### The band gap of crystals of space group Pm and the search for a target value

Among 12 crystals of space group Pm, which one has a band gap of 2.078 eV to within 0.100 eV? We calculate the band gap with LDA in GPAW, taking one candidate at a time. The crystal structures used here had been relaxed beforehand with PBEsol. For every candidate we already know the mean atomic mass, as given in the following table.

| candidate | mean atomic mass (u) |
|---|---|
| BaSrTe2O6 | 57.6 |
| NiPdSiGe | 66.5 |
| ScGa3In2N6 | 47.3 |
| Si2GeN4 | 26.4 |
| TiIrRu2Si4 | 69.3 |
| ScAlB2N4 | 18.7 |
| ZrNi2PdSi4 | 53.4 |
| Zr3HfS8 | 59.1 |
| AlGa2BAs4 | 59.6 |
| MgZnGe2O4 | 37.4 |
| ZrHf2PdSi4 | 83.4 |
| BaPbC2S2N2Cl2 | 53.2 |

Earlier results for crystals of space group Pm show that those with a higher mean atomic mass mostly have a smaller band gap. We use this to guide the choice among the candidates. We begin with Si2GeN4, whose band gap comes out at 3.700 eV. To bring the value down, the next candidate is BaPbC2S2N2Cl2, with a higher mean atomic mass, namely 53.2 u. Its result is 2.662 eV. A linear estimate based on the last two points places the target at a mean atomic mass of roughly 68.3 u. We therefore calculate TiIrRu2Si4, whose mean atomic mass of 69.3 u is closest, and obtain 0.000 eV. The linear estimate from the last two results is a mean atomic mass of about 56.7 u. Among the remaining crystals, BaSrTe2O6, with 57.6 u, is nearest, and its value is 2.131 eV. This crystal therefore meets the target of 2.078 eV within the tolerance, and the search ends after four runs.